For InSb (zinc blende), we search for the share of In replaced by Ga that gives a lattice parameter a of 6.62 Å within 0.02 Å, using PBE in Quantum ESPRESSO 7.5. A run is possible at 0, 25, 50, 75 and 100 %, and at no setting in between or beyond.

Starting at 100 %, the calculation gives 6.21 Å. The search opens at the extreme setting, and the result falls short of the target. Settings on one side are all that is left, and the next run, at 50 %, yields 6.42 Å. From a linear estimate through the last two points, the target lies near 2 %. We take 0 %, the nearest setting, and get 6.63 Å. The target, 6.62 Å, is reached within the tolerance, and the search stops.